Aim: find the pressure at which K3LiO2 (Pn-3m) has a band gap of 2.264 eV, within 0.020 eV, using PBEsol in Quantum ESPRESSO 7.5. The only available settings are 0, 4, 8, 12 and 16 GPa.

The first run, at 16 GPa, gives 2.334 eV.

Because the first run already sits at the end of the available range and its result is too high, the search continues on the one remaining side with 12 GPa, which yields 2.210 eV.

The search ends without a match. Of 12 GPa and 16 GPa, whose results enclose the target 2.264 eV, 12 GPa is closer with 2.210 eV, but still outside tolerance. A linear estimate places the target at about 13.7 GPa.